Target: a minimum optical phonon frequency of 57.6 cm⁻¹ for Sb2Te3 (R-3m), within 0.7 cm⁻¹. Setting varied: pressure. Method: PBE+D3(BJ) in GPAW 26.7.0. For this question, the choice is limited to 0, 1.5, 3 and 6 GPa, since those are the only settings at which runs are possible.

At 0 GPa, the result is 52.2 cm⁻¹.

We began at the edge of the range of settings, and the value fell short. The search can only continue on the remaining side, and the next candidate is 1.5 GPa, giving 56.0 cm⁻¹.

The last step went the right way but not far enough. Going further, to 6 GPa, gives 64.6 cm⁻¹.

Fitting a straight line to the last two runs gives about 2.3 GPa. The nearest available setting, 3 GPa, yields 59.5 cm⁻¹.

The target of 57.6 cm⁻¹ is bracketed by 1.5 GPa and 3 GPa, two neighbouring settings, and no available setting hits it within the tolerance. We report 1.5 GPa as the closest, at 56.0 cm⁻¹. Drawing a straight line between the two results gives a crossing at about 2.2 GPa.